**Finding the biaxial strain in the (001) plane at which ZrSnSe4 (I-4) reaches a target density**

Using CP2K 2026.2 at the PBE level, I search for the biaxial strain in the (001) plane that brings the density of ZrSnSe4 (I-4) to 4.135 g/cm³, with a tolerance of 0.006 g/cm³. I could only run calculations at 0, +1, +2 and +3 %, so the answer is restricted to these settings.

At 0 %, the first calculation yields 4.219 g/cm³. At this point my result was too high. It is known that stretching a crystal usually lowers its density, so the next setting I chose was +1 %, and it yielded 4.175 g/cm³. From a linear estimate based on the last two runs, I expect the target near +1.9 %. I run the closest available setting, +2 %, and obtain 4.132 g/cm³. This is close enough to 4.135 g/cm³ to meet the tolerance, and I stopped there.